Using rev-vdW-DF2 in VASP 6.6.1, I look for the biaxial strain in the (0001) plane at which Ge2As2Te5 (P-3m1) reaches an in-plane stress of 0.7 GPa, within 0.1 GPa. The settings I can compute are limited to -1.6, -0.8, +0.8 and +1.6 %.

Starting at +1.6 %, I get 1.3 GPa. My current result is too high, and more stretching needs more tensile stress. I therefore chose +0.8 % and obtained 0.7 GPa. The value is close enough to 0.7 GPa, so I end the search after two runs.